I look for a minimum direct gap of 1.13 eV, within 0.05 eV, among 11 crystals of four elements. The calculations are done with r2SCAN+D3(BJ) in VASP, one crystal at a time. These values rest on structures that had already been relaxed, using r2SCAN rather than the present method. For every candidate the mean atomic mass is known in advance, as the following table shows.

```
candidate     structure  mean atomic mass (u)
MgZn2CdO4            Pm                 41.43
AlGa2InSb4         P3m1                 96.04
Cd2Ge2N3Cl3          R3                 51.85
MgSiAsP      I2_12_12_1                 39.57
Zn3TeSeS           Imm2                 72.46
Al4SbAs2P          P3m1                 51.31
NaAsNF              R3m                 32.73
Al2Ga2InAs5          Cm                 68.28
Ga2InAs2P          P3m1                 72.51
ZnCu2SiSe4          I-4                 67.06
NaAsIN              R3m                 59.70
```

Among crystals of four elements, a higher mean atomic mass has mostly gone with a smaller minimum direct gap in earlier results, so I let that steer the search.

The first candidate is MgSiAsP. It gives 1.56 eV. Since the value lies above the target, I choose a crystal with a higher mean atomic mass. This is Cd2Ge2N3Cl3 (51.85 u), which gives 1.50 eV. Too high, then. I move to ZnCu2SiSe4, whose mean atomic mass is higher at 67.06 u, and get 1.13 eV. With 1.13 eV, ZnCu2SiSe4 meets the target. I needed three runs to get there.